# Adjusting biaxial strain in the (001) plane to reach a target minimum direct gap in Li3AsO4 (Pnma)

Calculations at the PBE level in Quantum ESPRESSO are used here to find at which biaxial strain in the (001) plane the minimum direct gap of Li3AsO4 (Pnma) equals 4.274 eV, within 0.006 eV. For now, the runs are limited to the settings -1.5, -0.75, 0, +0.75 and +1.5 %.

The search begins at +1.5 %, which gives 4.171 eV. Too low at the extreme setting means the remaining settings are all on one side. The next run uses +0.75 % and returns 4.215 eV. Using a straight line through the two latest results gives about −0.26 %, and the run at 0 %, the nearest setting, gives 4.247 eV. A straight line through the last two runs reaches the target at about −0.63 %. The nearest available setting is −0.75 %, which gives 4.271 eV. With this result inside the tolerance, no further runs are needed.

The table below lists every run described above, in the order in which it was made.

| strain (%) | minimum direct gap (eV) |
|---|---|
| 1.5 | 4.171 |
| 0.75 | 4.215 |
| 0 | 4.247 |
| −0.75 | 4.271 |